## Search for a wanted gap between filled and empty levels among selenium-doped crystals that contain tellurium

Among 11 selenium-doped crystals that contain tellurium, the task is to find one with a gap between filled and empty levels of 0.15 eV, within 0.03 eV. The gap between filled and empty levels is calculated with rVV10 in the unnamed plane-wave code, one candidate at a time.

Earlier calculations give the distance to the site's neighbours of each candidate, as listed below.

```
candidate	crystal structure	defect	mean distance to neighbours (Å)
WMo3Te8	P-6m2	Se-doped, cell of 36 atoms	2.59
Bi3Te2S	P-3m1	Se-doped, cell of 48 atoms	2.96
Bi2Te3	R-3m	Se-doped, cell of 35 atoms	3.22
WMoTe4	P-6m2	Se-doped, cell of 24 atoms	2.59
Mo4Te5S3	Cm	Se-doped, cell of 24 atoms	2.59
GeSb2Te4	R3m	Se-doped, cell of 28 atoms	2.85
ScGe2SbTe5	P3m1	Se-doped, cell of 36 atoms	2.83
GeBiTe3	P-31m	Se-doped, cell of 30 atoms	2.44
Sn2Sb2Te4S	P-3m1	Se-doped, cell of 36 atoms	3.12
SnSb2Te4	R-3m	Se-doped, cell of 28 atoms	2.89
Sb2Te3	R-3m	Se-doped, cell of 35 atoms	3.27
```

The selection is guided by a trend seen in earlier results for selenium-doped crystals that contain tellurium: a larger distance to the site's neighbours mostly comes with a smaller gap between filled and empty levels.

1. Starting with Se-doped Bi3Te2S, the calculated gap between filled and empty levels is 0.00 eV.
2. Since the value is too low, the next choice is Se-doped ScGe2SbTe5, with a smaller distance to the site's neighbours of 2.83 Å. The result is 0.33 eV.
3. A straight line through the last two results puts the target at a distance to the site's neighbours of about 2.90 Å. Of the candidates left, Se-doped SnSb2Te4 comes nearest, at 2.89 Å, and it gives 0.15 eV.

The result lies within the tolerance, which makes this the crystal the search set out to find.